Which of these 12 crystals of space group Imm2 that contain oxygen reaches a mean nearest-neighbour distance of 2.249 Å (within 0.020 Å)? We check one candidate after another with r2SCAN calculations in VASP 6.6.1. We already have the mean atomic mass for each candidate, so we list it here:

```
candidate   mean atomic mass (u)
Ge2N2O                      37.9
Mg2Cd3O5                    46.6
KLaRu2O6                    47.6
NaLaRu2O6                   46.0
Zn3Cu2O5                    40.3
KNO2                        21.3
BaSrHf2O6                   67.8
Si2GeSnO8                   31.3
Al4AgAu3O8                  58.4
LiLaRu2O6                   44.4
BaSrPb2O6                   73.5
Zn3Cd2O5                    50.1
```

Earlier results for crystals of space group Imm2 that contain oxygen show that those with a higher mean atomic mass mostly have a larger mean nearest-neighbour distance. We use that to pick the next candidate.

Our first calculation is for Ge2N2O. The result is 1.803 Å. Since that falls short, we go for a higher mean atomic mass. BaSrPb2O6, with a mean atomic mass of 73.5 u, gives 2.254 Å. This is close enough to the target of 2.249 Å, so the search ends with this crystal after two runs.